At what pressure does the band gap of Ti2SiPbO8 (P3m1) reach 1.75 eV, within 0.02 eV? We answer this with PBEsol calculations in the unnamed code. Only 0, 1, 2, 3 and 4 GPa can be used as settings for the runs.

We started at 0 GPa, which gives 1.63 eV. Starting from an extreme setting gave a value below the target. That leaves only the settings on one side, and 2 GPa comes next, at 1.84 eV. The last two points, joined by a straight line, meet the target at about 1.1 GPa. We used 1 GPa, the nearest setting, which gives 1.74 eV. That is within the tolerance of the target, so the search stops here.